A crystal of the required electron affinity among films that contain selenium

Out of 13 films that contain selenium, the aim was to find one with an electron affinity of 3.609 eV, allowing 0.030 eV. Candidates were calculated one after another with HSE06@PBE in GPAW. We took the crystal structures as previously relaxed with r2SCAN. Each candidate's band gap had been calculated earlier. The values were as follows.

```
candidate          crystal structure    film  band gap (eV)
ZrSeO(100)                    P4/nmm   3.6 Å          2.397
LiGaSe2(110)                   I-42d   8.3 Å          3.358
ZnCdSeS(010)                  Pmc2_1  21.1 Å          2.136
MgCd2Te2Se(010)                   Cm  11.2 Å          2.393
CaSe(001)                  rock salt  11.8 Å          3.366
GeSn2Te2Se(11-20)               P3m1   4.3 Å          1.361
MgCdSeS(11-20)                  P3m1   4.2 Å          3.700
Cd2SeS(100)                   Pmn2_1   4.2 Å          2.842
ZnCdSe2(11-20)                  P3m1  12.4 Å          2.267
MgCd5SeS5(10-10)                P31m  12.4 Å          2.689
Bi2SeO2(101)                  I4/mmm   3.7 Å          2.371
MgPbSe2(11-20)                  R-3m   6.1 Å          0.808
ZnCd2Se2S(100)                 I-4m2   4.2 Å          2.864
```

Among films that contain selenium, earlier results showed that the electron affinity was mostly smaller where the band gap was larger. The search followed this trend.

For the first candidate, MgCd5SeS5(10-10), the calculation gave 4.051 eV. The last value exceeded the target, so LiGaSe2(110), with its larger band gap of 3.358 eV, was calculated next, giving 3.320 eV. A straight line through the last two results put the target at a band gap of about 3.094 eV. Of the remaining candidates, ZnCd2Se2S(100) came nearest, at 2.864 eV, and gave 3.457 eV. The value lay below the target, so the search moved to a smaller band gap. For Cd2SeS(100), with 2.842 eV, the calculation gave 3.628 eV. The value was close enough to 3.609 eV, and the search stopped with this crystal.